Finding the share of N replaced by P that gives YN (rock salt) a prescribed Debye temperature

At what share of N replaced by P does the Debye temperature of YN (rock salt) come to 607 K? A result within 9 K is accepted, and each run is made with PBE in Quantum ESPRESSO 7.5. The settings at which a calculation may be performed are restricted to 0, 25, 50, 75 and 100 %.

The search is begun at 75 %, where 456 K is found. As the result lies too low and one run gives no direction, a second calculation is carried out at 100 %. It yields 427 K. A step in the opposite direction is required, and so 50 % is chosen. It yields 493 K. The target has been approached but not reached. Continuing in the same direction, 25 % is chosen, and 547 K is obtained. Since the last step did not go far enough, 0 % is tried next, in the same direction. The result is 612 K. This is within the tolerance, and the search is ended.

The runs are collected in the following table, in the order in which they were made.

| share replaced (%) | elastic Debye temperature (K) |
|---|---|
| 75 | 456 |
| 100 | 427 |
| 50 | 493 |
| 25 | 547 |
| 0 | 612 |